Goal: find the biaxial strain in the (001) plane at which TiO2 (rutile) has a band gap of 1.893 eV (±0.005 eV). All runs used PBEsol in VASP 6.6.1. Runs are only available at 0, +1.2, +2.4 and +3.6 %.

Starting at 0 %: 1.831 eV. +1.2 % comes next, because the first run sat at the limit of the settings and fell short, leaving only one side. It gives 1.855 eV. A straight line through the last two runs reaches the target at about +3.1 %. The nearest available setting is +3.6 %, which gives 1.933 eV. A linear estimate from the last two runs points to about +2.4 %, so I ran the nearest setting, +2.4 %: 1.895 eV. This is within the tolerance, and the search is done.